## Search over pressure for a given lattice parameter b of AlIn3Sb2N2 (Cmm2)

The question addressed here is which pressure gives AlIn3Sb2N2 (Cmm2) a lattice parameter b of 8.583 Å, to within 0.004 Å. Runs are carried out with PBE in VASP 6.6.1. The set of permitted settings is limited to 0, 1, 2 and 3 GPa, and any run must use one of these.

Starting at 0 GPa yields 8.666 Å. It is known that pressure usually shortens the lattice parameters. With the present value too high, the search therefore moves to 2 GPa, which returns 8.604 Å. Fitting a straight line to the last two results puts the target at roughly 2.7 GPa. The closest setting that can be used is 3 GPa, and it gives 8.581 Å. The target is reached to within tolerance, and the search ends.